Aim: find the strain along [0001] under uniaxial stress at which AlGaO3 (R3c) has a maximum zone-centre phonon frequency without LO shift of 696 cm⁻¹ (tolerance 1 cm⁻¹). Method: PBE, run in VASP 6.6.1. Possible settings for the runs: -3, -2, -1 and 0 % only.

Run 1, at 0 %, gives 684 cm⁻¹. A value below the target at the end of the range leaves only one direction open. The run with -1 % comes next and gives 690 cm⁻¹. Drawing a straight line through the last two points puts the target near -2.0 %. The closest setting on offer is -2 %. Result: 696 cm⁻¹. This is close enough to 696 cm⁻¹, so the search ends here, after three runs.